The strain along [001] under uniaxial stress required for the band gap of LiF (rock salt) to reach 9.112 eV, within a tolerance of 0.007 eV, is located by a series of PBEsol runs in VASP. No settings other than -0.8, 0, +0.8 and +1.6 % were available for the calculations.

The search is started at 0 %, where 9.088 eV is obtained. A value below the target is obtained, so a second point is required to establish the trend. At +1.6 %, 8.983 eV results. Since the previous step increased the deviation, a run on the opposite side, at −0.8 %, is performed and gives 9.114 eV. The result falls within the tolerance, and the search was terminated at this point.